Candidates: 15 crystals that contain lead. Wanted: a Young's modulus of 56 GPa, allowing 2 GPa. Each is calculated in turn with PET-OMAD-S in UPET 0.3.1.

Table of volumes per atom for the candidates, taken from earlier calculations:

```
candidate           volume per atom (Å³)
CdPb3Te4 (R-3m)                    31.70
GeSn3Pb3 (Cm)                      35.54
Pb4SeS3 (Pm-3m)                    26.43
LaPb3 (Cu3Au type)                 29.50
Pb6TeSe2S3 (C2/m)                  27.87
MoPbO4 (I4_1/a)                    14.73
SiGePbC (P3m1)                     19.70
Pb3SeS2 (Immm)                     26.62
SrPb3Te4 (Pm-3m)                   34.22
Li2PbSbN (P4/mmm)                  17.81
SnPb4Te2Se3 (Cm)                   29.91
Li2PbAsP (P4mm)                    20.99
Pb4IBr7 (Cm)                       36.98
Sn2Pb6TeSe7 (Pm)                   28.54
Ge3PbSe4 (Pm-3m)                   23.57
```

In earlier results for crystals that contain lead, a lower Young's modulus was mostly found together with a larger volume per atom. This steers the choice.

The first crystal calculated is Ge3PbSe4, giving 74 GPa. That is above the target. Moved to a larger volume per atom with Sn2Pb6TeSe7, at 28.54 Å³. Result: 57 GPa. This is the crystal sought (target 56 GPa). Search stopped after two runs.